Target: a volume per atom of 12.372 Å³ ± 0.010 Å³ for Ni5Pt3Si4 (P3m1). Parameter varied: biaxial strain in the (10-10) plane. Method: PBEsol, VASP 6.6.1. Calculations can be carried out at the following settings only: 0, +0.75, +1.5 and +2.25 %.

Starting at 0 %, the calculation yields 12.278 Å³.

The current result is too low. It is known that stretching a crystal usually gives it more volume, so the search moves to +1.5 %, where the value is 12.467 Å³.

Drawing a straight line through the two latest results puts the target near +0.75 %, so the next run is at +0.75 %. It gives 12.372 Å³.

This is within the tolerance, and the search ends.